At which pressure does AlGaInP3 (Cm) attain a lattice parameter c of 5.631 Å within 0.004 Å? I address this question with MACE-MPA-0 in MACE 0.3.16. The settings available to me were 0, 1, 2 and 4 GPa, and I have no results in between.

The initial run at 0 GPa gives a value of 5.674 Å. At this point my result was too high. It is known that pressure usually shortens the lattice parameters, so the next setting I chose was 1 GPa, and it yielded 5.653 Å. A straight line through the last two runs reaches the target at about 2.0 GPa. The nearest available setting is 2 GPa, which gives 5.633 Å. This is close enough to 5.631 Å to meet the tolerance, and I stopped there.